At which biaxial strain in the (001) plane does the in-plane stress of FeNi3 (Cu3Au type) reach 4.7 GPa, within 0.7 GPa? Calculations with EAM in LAMMPS 22 Jul 2025 are used to answer this. Calculations are available at -2, -1, +1 and +2 % and at no other settings.

The search opens with a run at -2 %, which gives -9.9 GPa. The value so far is too low. Since more stretching needs more tensile stress, the next setting is -1 %, which gives -4.3 GPa. A linear estimate from the last two results puts the target near +0.6 %. The closest setting that can be used is +1 %, where the result is 3.1 GPa. That step was in the right direction, though too short. Going on to +2 % gives 5.0 GPa. This lies within the tolerance of the target, and the search ends after four runs.